Finding the strain along [001] under uniaxial stress that gives Zn2SeS (P-4m2) a chosen band gap

We seek the strain along [001] under uniaxial stress at which Zn2SeS (P-4m2) has a band gap of 1.160 eV, to within 0.005 eV, and we use LDA (VWN) in FLEUR to find it. Before these calculations, we relax the crystal structures with PBE. The calculations cover only the settings -1.2, 0, +1.2 and +2.4 %.

We start the search at 0 %, which gives 1.230 eV.

We are above the target but cannot yet tell which way to move, so we calculate at +2.4 % as well. This gives 1.158 eV.

This lies within the tolerance, and the search ends after two runs.

Interpolation places the setting for exactly 1.160 eV at about +2.33 %.